I look for the biaxial strain in the (110) plane at which the density of MgZnGa4O8 (F-43m) comes to 5.597 g/cm³, within 0.020 g/cm³, using PBE in VASP. I can give results for -2.4, -1.2, 0, +1.2 and +2.4 % only, since these are the settings at which runs are possible.

At +1.2 %, the first result is 5.363 g/cm³. Because stretching a crystal usually lowers its density and the current value is too low, the next setting to try is −1.2 %. It gives 5.529 g/cm³. A linear estimate gives about −2.2 %. The nearest setting to that is −2.4 %, where the result is 5.611 g/cm³. That is close enough to the target of 5.597 g/cm³, and the search ends here.